Identification of a crystal with a target minimum direct gap among crystals that contain gallium

Among 9 crystals that contain gallium, the one with a minimum direct gap of 6.164 eV, within 0.060 eV, was sought. The minimum direct gap was calculated for one candidate at a time at the HSE06 level with VASP. The atomic positions and cell parameters had been optimized with r2SCAN before these calculations were performed. The table below summarizes the mean atomic mass of the candidates, which was known prior to the search.

| candidate | structure | mean atomic mass (u) |
|---|---|---|
| Ca2GaCuTe4 | I-42m | 90.48 |
| GaCd2AgSe4 | I-42m | 89.79 |
| AlGaTe2 | I4/mcm | 87.98 |
| AlGaIn8As10 | Cm | 88.22 |
| Al3Ga2As3P2 | R3m | 50.71 |
| GaAlSb2 | Pmn2_1 | 85.06 |
| Ga3InP4 | P-4m2 | 55.99 |
| AlGaInSb3 | P3m1 | 96.13 |
| ScGaO3 | Pnma | 32.54 |

Earlier results for crystals that contain gallium show that those with a higher mean atomic mass mostly have a smaller minimum direct gap. This trend was used to guide the choice of candidates.

The search was started with AlGaInSb3, giving 0.538 eV. The value being below the target, the next candidate was ScGaO3, which has a lower mean atomic mass (32.54 u). It gave 6.153 eV. Agreement within the tolerance was thereby obtained, and the search among the crystals was ended after two runs.